Which biaxial strain in the (0001) plane brings the volume per atom of In4Sb3P (P3m1) to 31.74 Å³, give or take 0.07 Å³? The answer comes from PBEsol calculations in Quantum ESPRESSO 7.5. No values are stored for settings other than -1.6, -0.8, 0, +0.8 and +1.6 %.

A first calculation at −1.6 % yields 31.37 Å³. The value so far is too low. Since stretching a crystal usually gives it more volume, the next run uses −0.8 %, which gives 31.74 Å³. That result is close enough to 31.74 Å³, and the search stops after two runs.